Search over biaxial strain in the (001) plane for a chosen volume per atom of ZnSe (zinc blende)

For ZnSe (zinc blende), the biaxial strain in the (001) plane giving a volume per atom of 22.715 Å³, to within 0.040 Å³, was sought through a series of calculations with PBEsol in VASP. Only the settings -2, -1, 0, +1 and +2 % were open to calculation.

A first calculation at 0 % yielded 22.403 Å³. The value so far was too low. Since stretching a crystal usually gives it more volume, the next run used +1 %, which gave 22.578 Å³. A linear estimate from the last two runs gave about +1.8 %, and the calculation was therefore made at +2 %, the nearest setting, yielding 22.741 Å³. The target was reached at +2 %, where the result was 22.741 Å³. In total, three runs were made.